The question is which of 11 films that contain boron reaches an electron affinity of 3.75 eV, with a tolerance of 0.09 eV. r2SCAN calculations in VASP test one candidate at a time. The structures used here had earlier been relaxed with PBEsol.

The table lists the band gap for each candidate, taken from earlier calculations.

\begin{tabular}{lrrr}
\hline
candidate & crystal structure & film & band gap (eV) \\
\hline
AlB2Sb2As(11-20) & P3m1 & 7.6 Å & 0.60 \\
Al5Ga3B2N10(11-20) & – & 8 Å, B at the surface & 2.67 \\
AlB2PN2(100) & Imm2 & 5.3 Å & 0.58 \\
VBS4(100) & I-4 & 5.0 Å & 0.78 \\
Al3In2B5N10(11-20) & – & 7 Å, In at the surface & 0.93 \\
Al5B2N7(110) & – & 11 Å, B at the surface & 1.74 \\
AlBSbAs(11-20) & R3m & 7.7 Å & 0.78 \\
Al2B2PN3(010) & Cm & 5.4 Å & 2.28 \\
InBP2(11-20) & R3m & 7.3 Å & 0.75 \\
BN(110) & – & 8 Å, B at the surface & 3.06 \\
Al2BN3(10-10) & – & 8 Å, B at the surface & 3.73 \\
\hline
\end{tabular}

Earlier results for films that contain boron link band gap and electron affinity: where the band gap is larger, the electron affinity is mostly smaller. This rule guides the search.

First up is Al5B2N7(110), with a result of 4.97 eV. Too high, so the search moves to a larger band gap. Al2BN3(10-10), at 3.73 eV, gives 2.99 eV. The last two results, joined by a straight line, suggest a band gap of about 2.97 eV. Among the remaining crystals, BN(110) at 3.06 eV is closest. It gives 3.78 eV. That meets the target: BN(110), with 3.78 eV, found in three runs.